Searching crystals that contain molybdenum for a target formation energy

The runs below search 13 crystals that contain molybdenum for one with a formation energy of −1.418 eV/atom, within 0.050 eV/atom. Candidates are taken in turn, and each is calculated with PBEsol in Quantum ESPRESSO. Values of the mean nearest-neighbour distance for all candidates, taken from earlier calculations, appear in the following table.

| candidate | mean nearest-neighbour distance (Å) |
|---|---|
| Ti2WMoSi4Ge4 (C2) | 2.541 |
| WMo (Cmmm) | 2.717 |
| W3Mo2 (C2/m) | 2.718 |
| RuMo (P-3m1) | 2.653 |
| Ti4V3MoN4 (Pmm2) | 1.978 |
| Sr2CdMoS6 (I4/m) | 2.521 |
| Ti2NiMo (P4/mmm) | 2.641 |
| ZrHfMoN3 (P3m1) | 2.200 |
| HfMo5N6 (C2/m) | 2.155 |
| Ni2MoSn (Heusler) | 2.620 |
| VMo4Si10 (I4/mmm) | 2.567 |
| ZrMoN2 (P312) | 2.201 |
| TaMo2 (I4/mmm) | 2.727 |

Since earlier results for crystals that contain molybdenum show that those with a larger mean nearest-neighbour distance mostly also have a higher formation energy, the mean nearest-neighbour distance served as a guide in choosing the next candidate.

The search begins with Sr2CdMoS6, and the calculation gives −1.006 eV/atom. Being above the target, this calls for a smaller mean nearest-neighbour distance. The next candidate is therefore ZrHfMoN3, whose mean nearest-neighbour distance of 2.200 Å leads to −1.412 eV/atom. This crystal is therefore the one the search was looking for, found after two runs.